# Searching among crystals that contain yttrium for a target density of states near the Fermi level

Which of 12 crystals that contain yttrium has a density of states near the Fermi level of 0.11 states/eV per atom, within 0.02 states/eV per atom? To find out, the density of states near the Fermi level was calculated for one candidate after another with PBE in FLEUR MaX-R8.1. All structures had first been relaxed with r2SCAN, and these relaxed structures were then used for the calculations. The following table lists the known mean atomic mass of each candidate.

```
candidate	structure	mean atomic mass (u)
LiYGe	P6_3mc	56
YAg	Cmcm	98
YB2	P6/mmm	37
YMgGe	P6_3/mmc	62
YC6	Pm-3m	23
YCdGe	P6_3/mmc	91
YIr2	cubic Laves	158
YScAl2As4	I4/mmm	61
YB6	Pm-3m	22
YC2	P6/mmm	38
YAl2Si2	P-3m1	40
LaYCu2Sb4	P4mm	105
```

Previous results indicate that, for crystals that contain yttrium, those with a higher mean atomic mass tend to have a higher density of states near the Fermi level as well. I used this to select the candidates. First, YIr2 was calculated, and the result is 0.61 states/eV per atom. The value is above the target, so the next candidate has a lower mean atomic mass. This is YMgGe (62 u), which gives 0.50 states/eV per atom. As this is too high, a crystal with a lower mean atomic mass was needed, and YB6, at 22 u, gives 0.12 states/eV per atom. This is close enough to 0.11 states/eV per atom to meet the tolerance, so this crystal is the one that was wanted.